Aim: find the thickness of a film with (11-20) faces at which AlGaAsN (P3m1) has a surface energy of 0.10 J/m² (tolerance 0.03 J/m²). Method: PBEsol, run in the unnamed code. Calculations are limited to the settings 5.3, 7, 8.8 and 10.6 Å.

At 5.3 Å the result is 0.46 J/m². An end setting was used first and its value is too high. Only one side is left to search, and 7 Å comes next, with 0.12 J/m². Inside the tolerance, so search finished. Total: two runs.